We look for the biaxial strain in the (010) plane that gives SiGe4SnPb2 (Amm2) a volume per atom of 30.0 Å³, within 0.1 Å³. Each run is a PBE calculation in the unnamed plane-wave code. Only the settings -1.5, -0.75, 0, +0.75 and +1.5 % can be used for the runs.

The first run is at 0 %. It gives 29.4 Å³. So far the result is too low. We use a known fact here: stretching a crystal usually gives it more volume. This points to +1.5 %, which gives 30.0 Å³. This is within the tolerance, so the search ends.